Among 11 crystals that contain zinc, I wanted to find one with a formation energy of -0.495 eV/atom, allowing 0.080 eV/atom. Rather than calculating all of them, I computed the formation energy with PBE+D3(BJ) in CP2K for one candidate after another.

To guide the search, I use the mean atomic mass, which is known for all candidates and given below.

```
candidate,structure,mean atomic mass (u)
Zn5CdS6,Amm2,52.64
MgZn3Si4N8,P1,27.80
ZnSiO3,C2/m,28.29
ZnPbAsI,Pmm2,118.60
Zn5AlAgSn,R3m,72.56
MgZnO2,P3m1,30.42
ZnCdTe2,I-42d,108.25
ZnGeAs2,I-42d,71.96
Zn3Te2Se,P3m1,88.39
ZnGeAs2,P-4m2,71.96
ZnCuSn2O4,P4/nmm,53.79
```

To choose among the candidates, I rely on a trend seen in earlier results for crystals that contain zinc: where the mean atomic mass is higher, the formation energy is mostly higher as well.

A first calculation, for ZnCdTe2, gives -0.378 eV/atom. The result is above the target. Moving to a lower mean atomic mass, I took Zn3Te2Se, at 88.39 u, which gives -0.472 eV/atom. The search is over: this is the crystal that meets the target of -0.495 eV/atom.